My goal was a density of 17.484 g/cm³ for Ta (bcc), within 0.060 g/cm³, by adjusting the pressure. I did the calculations in LAMMPS at the EAM level. The settings available to me are 0, 4, 8 and 12 GPa, and nothing in between.

My first run, at 0 GPa, gave 16.662 g/cm³.
The value so far was too low. Since pressure raises the density, I knew which side to go to, and the next run at 4 GPa gave 16.993 g/cm³.
That moved toward the target, though not enough. I continued to 8 GPa and got 17.305 g/cm³.
A linear estimate from the two latest runs gives about 10.3 GPa. The nearest available setting is 12 GPa, and there the result was 17.601 g/cm³.
I ended without a setting that works. 8 GPa and 12 GPa are adjacent settings whose results bracket 17.484 g/cm³, yet both miss the tolerance. 12 GPa comes closest at 17.601 g/cm³, and interpolating linearly puts the target near 10.4 GPa.